The question: at which pressure does the volume per atom of LiCoO2 (R-3m) reach 7.67 Å³, within 0.03 Å³? Calculations with PBEsol in Quantum ESPRESSO answer it. Only the settings 0, 5, 10 and 15 GPa are open to us.

The search starts at 0 GPa, which gives 7.90 Å³. At this point the value is too high. A known fact helps here: pressure lowers the volume per atom. It points the search toward 10 GPa. The value for 10 GPa is 7.46 Å³. The last two runs define a straight line. That line hits the target at roughly 5.2 GPa. The run at 5 GPa, the nearest setting, gives 7.67 Å³. This falls within the tolerance. No further runs are needed.